Selecting a crystal with a set substitution energy from iodine-doped crystals that contain selenium

Among 14 iodine-doped crystals that contain selenium, the workflow seeks one with a substitution energy within 0.1 eV of 0.8 eV, calculating the substitution energy with PET-OMat-S in UPET for one candidate at a time. The table lists the distance to the site's neighbours for each candidate, taken from earlier calculations.

```
candidate   crystal structure                                                              defect  mean distance to neighbours (Å)
Bi4SeS                  P-3m1                                           I-doped, cell of 36 atoms                             3.33
Cd5Te2SeS2                R3m                                           I-doped, cell of 30 atoms                             3.13
MgZnSe2                  P3m1                                           I-doped, cell of 36 atoms                             2.95
PdSe2                    Pa-3                                           I-doped, cell of 24 atoms                             2.83
Mg2SeS                  P-4m2                                           I-doped, cell of 32 atoms                             2.90
LaSe                rock salt                                           I-doped, cell of 32 atoms                             3.20
PtGeSe2S2                   –                                    I-doped, sheet, cell of 36 atoms                             2.86
Cd2TeSe                 P-4m2                                           I-doped, cell of 32 atoms                             3.14
LiGaSe2                Pna2_1                                           I-doped, cell of 32 atoms                             2.85
BiSbTe2Se                   –                                    I-doped, sheet, cell of 20 atoms                             3.32
CuBSe2                  I-42d                                           I-doped, cell of 32 atoms                             2.46
AgSbTeSe                 P3m1   I-doped, −2% biaxial strain in the (0001) plane, cell of 36 atoms                             3.22
Zn3SeS2                  P3m1                                           I-doped, cell of 48 atoms                             2.78
YSe                    I4/mmm  I-doped, −2.4% biaxial strain in the (001) plane, cell of 32 atoms                             3.00
```

Earlier results for iodine-doped crystals that contain selenium indicate that those with a larger distance to the site's neighbours mostly have a lower substitution energy, and the search uses this.

1. Run 1: I-doped PtGeSe2S2, giving 0.5 eV.
2. This is too low, so the next candidate has a smaller distance to the site's neighbours: I-doped Zn3SeS2, with 2.78 Å. It gives 1.1 eV.
3. The last two results give a linear estimate of about 2.82 Å for the distance to the site's neighbours, so I-doped PdSe2, at 2.83 Å, is next. It gives 0.8 eV.

The search stops here, since this crystal matches 0.8 eV.